Finding the shear strain between [001] and [100] at which NiRu (P4/mmm) reaches a target minimum optical phonon frequency

The minimum optical phonon frequency of NiRu (P4/mmm) depends on the shear strain between [001] and [100]. Runs with LDA in SIESTA 5.4.2 are used to find where it comes to 184.24 cm⁻¹, within 0.50 cm⁻¹. Runs can only be done at 0, +1.5, +3 and +4.5 %. Nothing in between is available.

We start at +4.5 % and obtain 167.97 cm⁻¹. Run 1 was at an end of the available range. The value was too low. The search continues on the one remaining side. Setting +3 % gives 176.06 cm⁻¹. A straight line through the last two runs reaches the target at about +1.5 %. The nearest available setting is +1.5 %, which gives 184.14 cm⁻¹. This lies within the tolerance, and the search ends.

The table lists all runs described above, in the order in which they were made.

| strain (%) | min. optical phonon at Γ (cm⁻¹) |
|---|---|
| 4.5 | 167.97 |
| 3 | 176.06 |
| 1.5 | 184.14 |